Finding a crystal with a wanted effective hole mass among crystals of four elements

Goal of this workflow: among 11 crystals of four elements, find one whose effective hole mass is within 0.080 mₑ of 2.369 mₑ. The candidates are calculated one at a time in SIESTA at the vdW-DF2 level. Before these calculations, the crystal structures had been relaxed with PBE.

Each candidate's band gap is known from previous calculations and is listed below.

| candidate | structure | band gap (eV) |
|---|---|---|
| Ba2NbInO6 | P4/mmm | 0.308 |
| Cs2Au2Br3Cl3 | Fmm2 | 0.804 |
| GaIn2BiO6 | R3 | 2.004 |
| Ba2SrTi3O9 | P-3m1 | 1.742 |
| AlGaIn2P4 | R3m | 0.794 |
| AlIn2BN4 | Cm | 0.729 |
| YAl2InN4 | Cm | 1.878 |
| Be3CdHgSe5 | Imm2 | 1.397 |
| YGa2InN4 | Cm | 0.528 |
| LaGa2BiO6 | P-3m1 | 2.249 |
| LaLu2BiO6 | P-3m1 | 1.319 |

Earlier results for crystals of four elements show that those with a larger band gap mostly have a larger effective hole mass. This guides which candidate to try next.

The first candidate is YGa2InN4, and its effective hole mass comes out at 0.605 mₑ. The result is below the target. Next is YAl2InN4, whose band gap is larger at 1.878 eV, and it comes out at 0.709 mₑ. We need to go up, so we try LaGa2BiO6, whose band gap of 2.249 eV is larger. The calculation gives 2.391 mₑ. This is the crystal we were looking for, and the search ends here.